Calculations with PBE in Quantum ESPRESSO were run one candidate at a time to find which of 9 films that contain tantalum gives a surface energy of 0.59 J/m² within 0.09 J/m². Earlier calculations had given the following values of mean nearest-neighbour distance for the candidates.

| candidate | crystal structure | film | mean nearest-neighbour distance (Å) |
|---|---|---|---|
| TaNb2C3(010) | Immm | 6.7 Å | 2.17 |
| TiTaO4(010) | Cmmm | 13.6 Å | 1.98 |
| TaW(010) | Cmmm | 4.6 Å | 2.68 |
| YTaO4(100) | P2_1 | 10.3 Å | 2.01 |
| TaNO(001) | C2/m | 6.4 Å | 1.94 |
| TaNbC(11-20) | P3m1 | 7.8 Å | 2.13 |
| TaVP2(010) | Imm2 | 8.2 Å | 2.41 |
| TaNb2N3(10-10) | P-62m | 8.9 Å | 2.11 |
| Ta2O5(010) | Cmmm | 13.1 Å | 1.94 |

Earlier results for films that contain tantalum showed that those with a larger mean nearest-neighbour distance mostly had a higher surface energy. This trend was used to choose the next candidate.

The first candidate was YTaO4(100), with a surface energy of 1.01 J/m². The value was above the target. Ta2O5(010) followed, with a smaller mean nearest-neighbour distance of 1.94 Å, and yielded 0.60 J/m². This crystal fulfilled the target, 0.59 J/m², and the search ended after two runs.